Screening of oxygen vacancies for a chosen value of the defect formation energy

Which of 10 oxygen vacancies reaches a defect formation energy of 3.894 eV within 0.090 eV? I address this with PBEsol calculations in Quantum ESPRESSO, one candidate after another. The table gives the maximum shift of a host atom of every candidate, as obtained in earlier calculations.

```
candidate,crystal structure,defect,max. shift of a host atom (Å)
HfWO5,Pm,"O vacancy (site 5 of 5), cell of 27 atoms",0.54
Ba2HfTiO6,Amm2,"O vacancy (next to 1 Hf and 1 Ti), cell of 29 atoms",0.09
ZnAl2O4,spinel,"O vacancy, cell of 27 atoms",0.46
HfTiO4,Pmc2_1,"O vacancy (next to 2 Ti), cell of 23 atoms",0.15
Ti3WO8,Cmmm,"O vacancy (site 2 of 3), cell of 23 atoms",0.34
TaNb2VO8,Cmm2,"O vacancy (site 2 of 4), cell of 23 atoms",0.22
TiGeO4,Cmmm,"O vacancy (next to 2 Ge and 1 Ti), cell of 23 atoms",0.14
TiVO3,R3c,"O vacancy, cell of 39 atoms",0.08
Ba3HfTi2O9,Cmm2,"O vacancy (next to 1 Hf and 1 Ti), cell of 29 atoms",0.12
GeSn3O8,Immm,"O vacancy (site 3 of 3), cell of 23 atoms",0.18
```

Earlier results for oxygen vacancies show that those with a larger maximum shift of a host atom mostly have a lower defect formation energy. I use this trend to guide the choice of the next candidate. The O vacancy in HfTiO4 is calculated first and gives 6.045 eV. Too high. A crystal with a larger maximum shift of a host atom comes next, namely the O vacancy in HfWO5 at 0.54 Å, which gives 3.865 eV. I therefore take this crystal as the one I was looking for, since its result meets the target within the tolerance. In total I made two runs.